We search 10 crystals with the zinc-blende structure for one whose effective hole mass equals 0.339 mₑ within 0.007 mₑ. Each candidate requires a calculation with LDA, carried out in Quantum ESPRESSO. The table below lists the band gap of every candidate, taken from earlier calculations.

| candidate | band gap (eV) |
|---|---|
| ZnS | 2.1 |
| AlAs | 1.3 |
| BSb | 0.7 |
| BAs | 1.1 |
| AlP | 1.4 |
| AlSb | 1.1 |
| CdTe | 0.6 |
| BeSe | 2.4 |
| ZnSe | 1.2 |
| BP | 1.1 |

In earlier results for crystals with the zinc-blende structure, the band gap and the effective hole mass mostly rise together: a larger band gap goes with a larger effective hole mass. This is used to select the next candidate. Starting with BP, the effective hole mass is found to be 0.284 mₑ. This is too low, so a crystal with a larger band gap is chosen next: AlP, with a band gap of 1.4 eV. It gives 0.343 mₑ. The result falls within the tolerance, and the search among the crystals stops here after two runs.